### Density of crystals of space group Pm that contain silicon: search for a target value

This section searches 12 crystals of space group Pm that contain silicon for a density of 13.361 g/cm³, within 0.300 g/cm³. Calculations are done individually with VASP, using PBEsol.

The table below gives the mean atomic mass for each candidate.

```
candidate     mean atomic mass (u)
HfV3Si4                      55.46
Ni2PdPtSi3Ge                 71.97
HfTiWMoSi4                   77.31
ZrPdSiGe                     74.59
HfPt4Si3                    130.38
CoNi7Si4Ge4                  54.54
Co2Pd3Pt2Si                 106.92
HfTi2WSi4                    71.30
Pd4SiGe3                     83.96
ZnGa6SiN8                    38.99
TaV3Si3Ge                    61.33
Si2Ge3SnPbC                  76.50
```

In earlier results for crystals of space group Pm that contain silicon, mean atomic mass and density mostly increase together. Candidates are chosen accordingly. The first candidate is Pd4SiGe3. Its density comes out as 8.985 g/cm³. Below target. Next is HfPt4Si3, with a higher mean atomic mass (130.38 u). Result: 13.506 g/cm³. This is the required crystal. The search is complete after two runs.